Using VASP with TASK, I went through 15 crystals of two elements one at a time to find one with a minimum direct gap of 1.52 eV, within 0.30 eV. Structures: relaxed earlier with r2SCAN, then used as they were.

Known mean atomic mass for all candidates:

```
candidate    structure  mean atomic mass (u)
Ga2Te3            Imm2                 104.4
SiO2            C222_1                  20.0
SrF2             P-62m                  41.9
TiO2            rutile                  26.6
CdS        zinc blende                  72.2
Al2Ru             Fddd                  51.7
CdO2              Pa-3                  48.1
SnS               Pnma                  75.4
AlAs          P4_2/mnm                  51.0
ZnO                R3m                  40.7
CaF2          fluorite                  26.0
CaF2             P-62m                  26.0
GaN           P4_2/mnm                  41.9
YN            P6_3/mmc                  51.5
MgTe       zinc blende                  76.0
```

Earlier results for crystals of two elements show that those with a higher mean atomic mass mostly have a smaller minimum direct gap. That guides which candidate to try.

Candidate 1 is CaF2 (P-62m), with a minimum direct gap of 9.45 eV. Too high. Going to a higher mean atomic mass, I picked MgTe (76.0 u), which gives 4.69 eV. The result is above the target, so the next candidate should have a higher mean atomic mass. Ga2Te3 has 104.4 u and comes out at 1.27 eV. This result fits, so this crystal is the answer and the search ends.